This entry tracks the search for the strain along [001] under uniaxial stress that brings the volume per atom of NaFeAs (P4/nmm) to 18.265 Å³, within 0.020 Å³, using PET-OMat-S calculations in UPET 0.3.1. Keep in mind that results exist only at -2, -1, 0, +1 and +2 %.

A first calculation at 0 % comes out at 18.083 Å³. The value so far is too low. Since stretching a crystal usually gives it more volume, the next setting to try is +2 %, which gives 18.272 Å³. This is close enough to the target of 18.265 Å³, and the search ends after two runs.